## Target product of resistivity and mean free path search in crystals with the rock-salt structure

This search goes through 12 crystals with the rock-salt structure, calculating the product of resistivity and mean free path of each in turn with LDA in VASP, until one reaches 11.89 ×10⁻¹⁶ Ω m² within 0.90 ×10⁻¹⁶ Ω m².

The Fermi velocity of each candidate is known from earlier calculations, as listed below.

```
candidate	mean Fermi velocity (×10⁵ m/s)
TiSi	3.6
HfC	5.9
HfN	11.2
LaSe	6.9
YS	9.2
ZrC	5.6
YSe	8.7
LuS	9.9
LaTe	6.5
ScS	7.7
LaS	7.4
TiC	5.5
```

Among crystals with the rock-salt structure, earlier results show that a higher Fermi velocity mostly goes with a smaller product of resistivity and mean free path, and the choice follows this.

For ScS, the first candidate, the product of resistivity and mean free path is 8.35 ×10⁻¹⁶ Ω m². With the value too low, LaSe is tried next for its lower Fermi velocity of 6.9 ×10⁵ m/s. Result: 11.59 ×10⁻¹⁶ Ω m². With a result matching 11.89 ×10⁻¹⁶ Ω m², this crystal is the one looked for. It took two runs.